This search targets a band gap of 4.802 eV, within 0.030 eV, for GeO2 (rutile). The variable is the thickness of a film with (100) faces, and PBE0@PBE calculations in GPAW 26.7.0 supply each value. The crystal structures rest on a relaxation with r2SCAN, carried out before the present calculations. Runs are available at 4.4, 6.6, 8.9 and 11.1 Å and at no other settings.

We begin at 4.4 Å and obtain 5.200 eV. With the first run at the edge of the range and its value too high, every remaining candidate lies on one side. The search turns to 6.6 Å and obtains 4.907 eV. The last step goes the right way but not far enough, so the next run moves further, to 8.9 Å, and gives 4.801 eV. This meets the target of 4.802 eV within the tolerance, so no further runs are needed.

The table below lists every run described above, in the order in which it was made.

| thickness (Å) | band gap (eV) |
|---|---|
| 4.4 | 5.200 |
| 6.6 | 4.907 |
| 8.9 | 4.801 |